At which pressure does GaIn3Cu4O8 (P2/m) reach a band gap of 0.53 eV, within 0.01 eV? PBEsol calculations in VASP answer this. The search is restricted to the settings 0, 3, 6 and 12 GPa.

First, at 3 GPa, the result is 0.46 eV. Too low, but which way to go is not yet known. At 0 GPa: 0.38 eV. Drawing a straight line through the last two results gives roughly 5.6 GPa. The closest setting, 6 GPa, yields 0.53 eV. This lies within the tolerance. Done after three runs.